The biaxial strain in the (001) plane at which the mean nearest-neighbour distance of CoGe (C2/m) attains 2.3867 Å, within 0.0020 Å, was located by means of PET-OMAD-S calculations in UPET. Runs are available at -1.2, 0, +1.2 and +2.4 % and at no other settings.

We began at 0 %, which yielded 2.3643 Å. It is known that stretching a crystal usually moves its atoms apart. With the current value too low, the search moved to +2.4 %, where the result was 2.3866 Å. The result is within the tolerance, and no further runs were needed. In total the search took two runs.